Change in volume per atom of W2MoO9 (Cmmm) as a function of pressure

The target is a change in volume per atom of -4.039 % for W2MoO9 (Cmmm), within 0.200 %. To find the pressure that gives it, runs with PBE in VASP were made. At present, runs can be set up at 2.5, 5, 7.5 and 10 GPa only.

The search begins at 5 GPa, which gives -2.774 %. The result exceeds the target. To find which way to move, a second run is made at 10 GPa, with -5.261 %.

Drawing a straight line through the last two results puts the target near 7.5 GPa, so the next run is at 7.5 GPa. It gives -4.049 %. The target of -4.039 % is met within the tolerance, and no further runs are needed.